# Search among films that contain silicon for a target density of states near the Fermi level

To identify which of 14 films that contain silicon reaches a density of states near the Fermi level of 0.87 states/eV per atom, within 0.03 states/eV per atom, the candidates are calculated in turn with LDA in CP2K 2026.2.

For each candidate, the mean nearest-neighbour distance from earlier calculations is shown in the table.

```json
[
  {"candidate": "Si2Ge2SnC(100)", "crystal structure": "Imm2", "film": "5.4 Å", "mean nearest-neighbour distance (Å)": 2.1408},
  {"candidate": "Si4C(100)", "crystal structure": "I-4m2", "film": "5.3 Å", "mean nearest-neighbour distance (Å)": 2.0477},
  {"candidate": "SiGe2Pb(11-20)", "crystal structure": "P3m1", "film": "6.3 Å", "mean nearest-neighbour distance (Å)": 2.4563},
  {"candidate": "SiGe2C(11-20)", "crystal structure": "P3m1", "film": "7.1 Å", "mean nearest-neighbour distance (Å)": 2.0190},
  {"candidate": "CoNiSi4(100)", "crystal structure": "P4/nmm", "film": "5.6 Å", "mean nearest-neighbour distance (Å)": 2.2702},
  {"candidate": "TiSiGe(001)", "crystal structure": "C2/c", "film": "6.5 Å", "mean nearest-neighbour distance (Å)": 2.5454},
  {"candidate": "Si2Sn(110)", "crystal structure": "I4_1/amd", "film": "5.2 Å", "mean nearest-neighbour distance (Å)": 2.4209},
  {"candidate": "Ti2SiGe(100)", "crystal structure": "C2/m", "film": "6.5 Å", "mean nearest-neighbour distance (Å)": 2.5851},
  {"candidate": "Co2SiSn3(101)", "crystal structure": "–", "film": "8 Å, Si at the surface", "mean nearest-neighbour distance (Å)": 2.4273},
  {"candidate": "Ni3Si2Ge(100)", "crystal structure": "–", "film": "8 Å, Ge at the surface", "mean nearest-neighbour distance (Å)": 2.2700},
  {"candidate": "LaNi2Si(11-20)", "crystal structure": "R-3m", "film": "6.0 Å", "mean nearest-neighbour distance (Å)": 2.4023},
  {"candidate": "ZrTiSi2(010)", "crystal structure": "P2_1/m", "film": "3.7 Å", "mean nearest-neighbour distance (Å)": 2.4992},
  {"candidate": "Co3Ni2Si10(100)", "crystal structure": "C2/m", "film": "10.9 Å", "mean nearest-neighbour distance (Å)": 2.2521},
  {"candidate": "Ni4Si3Ge(001)", "crystal structure": "–", "film": "11 Å, Ge at the surface", "mean nearest-neighbour distance (Å)": 2.2535}
]
```

Earlier results for films that contain silicon indicate that a larger mean nearest-neighbour distance mostly comes with a higher density of states near the Fermi level, and the candidates are chosen with this in mind.

1. Si2Ge2SnC(100) is calculated first and yields 0.30 states/eV per atom.
2. This is too low, so a crystal with a larger mean nearest-neighbour distance is taken next: TiSiGe(001), with 2.5454 Å. It gives 0.95 states/eV per atom.
3. A straight line through the last two results places the target at a mean nearest-neighbour distance of about 2.4956 Å. Of the remaining candidates, ZrTiSi2(010) comes nearest (2.4992 Å) and gives 0.73 states/eV per atom.

No crystal was found. To reach 0.87 states/eV per atom, a mean nearest-neighbour distance between 2.4992 Å and 2.5454 Å would be required according to the results and the search rule, and no untried candidate has one. The value for TiSiGe(001), 0.95 states/eV per atom, came closest.